Using VASP with PBEsol, a series of runs is made to locate the biaxial strain in the (010) plane at which the mean nearest-neighbour distance of W3Si5Ge (Cm) matches 2.528 Å to within 0.003 Å. Runs may be carried out at -3, -2, -1 and 0 %, and at no other settings.

Starting at 0 % yields 2.596 Å. The value so far is too high. Since stretching a crystal usually moves its atoms apart, the next setting lies on the side this indicates, and -1 % gives 2.574 Å. A straight line through the last two runs reaches the target at about -3.1 %. The nearest available setting is -3 %, which gives 2.528 Å. With this the target of 2.528 Å is met to within tolerance, and no further runs are needed.

The runs described above are listed in the table below in the order in which they were carried out.

| strain (%) | mean nearest-neighbour distance (Å) |
|---|---|
| 0 | 2.596 |
| -1 | 2.574 |
| -3 | 2.528 |